For TaSi2 (P6_422), runs with PBE in GPAW 26.7.0 search for the thickness of a film with (0001) faces that brings the surface energy to 2.330 J/m², within 0.002 J/m². At settings other than 4.4, 6.6, 8.8 and 11 Å, no runs can be done.

First run: 8.8 Å, giving 2.335 J/m². Since the value is too high and a single run cannot tell the direction, 11 Å is tried next, giving 2.348 J/m². Since the last step moved away from the target, the next run is at 4.4 Å on the other side, giving 2.142 J/m². Results at 4.4 Å and 8.8 Å lie on either side of the target. At 6.6 Å, between them, the value is 2.330 J/m². This falls within the tolerance, so the search for 2.330 J/m² ends with four runs.